Finding the pressure that gives KH (rock salt) a desired lattice parameter a

This section seeks the pressure at which KH (rock salt) attains a lattice parameter a of 5.46 Å, to within 0.02 Å, using PBEsol as implemented in VASP. Calculations are available only at 0, 1.5, 3 and 6 GPa, so the answer can be given only in terms of these settings.

The first run, at 3 GPa, gives 5.33 Å.

The value obtained so far is too low, and since pressure usually shortens the lattice parameters, the next run was placed at 1.5 GPa, which gave 5.45 Å.

Since this agrees with the target of 5.46 Å within the tolerance, no further runs are needed.